To identify which of 12 crystals of space group P3m1 reaches a band gap of 2.58 eV, within 0.09 eV, the candidates are calculated in turn with GLLB-SC in GPAW 26.7.0. The geometries were taken from an earlier relaxation with PBE. Values of the mean atomic mass are known for all candidates and are summarised below.

| candidate | mean atomic mass (u) |
|---|---|
| MgZnCdO3 | 41.68 |
| ScAlGaN3 | 30.61 |
| Al2GaSb3 | 81.49 |
| Al2GaP3 | 36.10 |
| Tl9Sb2AsS9 | 116.50 |
| MgGeSe2 | 63.72 |
| MgZn2SeS2 | 49.69 |
| Al2GaAs3 | 58.08 |
| GeSiC2 | 31.18 |
| GaAl3N4 | 25.84 |
| Zn6Te2Se3S | 76.37 |
| Zn4Te2SeS | 78.47 |

Earlier results for crystals of space group P3m1 indicate that a higher mean atomic mass mostly comes with a smaller band gap, and the candidates are chosen with this in mind.

The search starts with MgGeSe2, giving 0.93 eV.

As the value is too low, ScAlGaN3 is calculated next, its mean atomic mass being lower at 30.61 u. The result is 3.02 eV.

A straight line through the last two results places the target at a mean atomic mass of about 37.58 u. Of the remaining candidates, Al2GaP3 comes nearest (36.10 u) and gives 2.74 eV.

With a straight line through the last two results, the target is placed at a mean atomic mass of about 39.24 u. Of the candidates left, MgZnCdO3 is nearest, at 41.68 u, and the result is 2.55 eV.

The target is met by this crystal, so no further candidates are examined.